ZrN (rock salt): adjusting thickness of a film with (110) faces to reach a required mean nearest-neighbour distance

The task is to find the thickness of a film with (110) faces at which ZrN (rock salt) has a mean nearest-neighbour distance of 2.223 Å, to within 0.002 Å. Calculations with PBE, run in Quantum ESPRESSO 7.5, are used for this. The admissible settings are 6.5, 8.1, 9.8 and 11.4 Å, and no values between them are computed.

Starting at 6.5 Å, the calculation gives 2.179 Å. Since the first run sat at the end of the available range and fell short of the target, the remaining candidates all lie on one side. 8.1 Å is taken next and yields 2.192 Å. Since the last step did not go far enough, the search proceeds to 9.8 Å, where the result is 2.217 Å. The direction was right, but the value is still short of the target. A run further along, at 11.4 Å, gives 2.222 Å. This meets the target of 2.223 Å within the tolerance. The search is complete.